Finding the pressure that gives KSi2BO6 (P2_12_12_1) a target lattice parameter a

We look for the pressure at which KSi2BO6 (P2_12_12_1) has a lattice parameter a of 4.61 Å, within 0.01 Å, using r2SCAN+D3(BJ)-ATM calculations in the unnamed plane-wave code. Calculations are available only at the following settings: 0, 1.5, 3 and 4.5 GPa.

We start at 4.5 GPa and obtain 4.57 Å. So far the result is too low. It is known that pressure usually shortens the lattice parameters. The search therefore continues with 1.5 GPa and obtains 4.64 Å. A straight line through the last two runs reaches the target at about 2.8 GPa. The nearest available setting is 3 GPa, which gives 4.61 Å. With this value inside the tolerance, no further runs are needed.